This search looks for the biaxial strain in the (001) plane at which the volume per atom of Sr3Ru2O7 (I4/mmm) equals 12.916 Å³, with a tolerance of 0.020 Å³. The calculations are done with r2SCAN in VASP. No setting other than -2.4, -1.6, -0.8 and 0 % is available for a run.

Run one is made at 0 % and gives 13.187 Å³. The value so far is too high. Since stretching a crystal usually gives it more volume, the next setting is -1.6 %. It gives 12.904 Å³.

This meets the tolerance. The search is complete. By interpolation between the runs, the value of exactly 12.916 Å³ falls at about -1.532 %.